At which pressure does the lattice parameter c of HfV2SiC4 (P3m1) come to 9.63 Å, within a tolerance of 0.02 Å? To answer this, a series of PET-OMAD-S calculations was run in UPET. Calculations are available only at 0, 4, 8 and 16 GPa, so the answer can be given only in terms of these settings.

The search begins at 0 GPa, where the calculation yields 9.76 Å.
It is established that pressure usually shortens the lattice parameters. As the value found up to this point is too high, the search continued at 4 GPa, where the calculation gave 9.67 Å.
This is closer to the target but still short of it, and the search therefore continues in the same direction at 8 GPa, which yields 9.58 Å.
The search ends without a setting that meets the tolerance. The target of 9.63 Å lies between the results at the neighbouring settings 4 GPa and 8 GPa, yet neither comes close enough, the nearer being 4 GPa with 9.67 Å. A straight line between the two results would reach the target at about 5.8 GPa.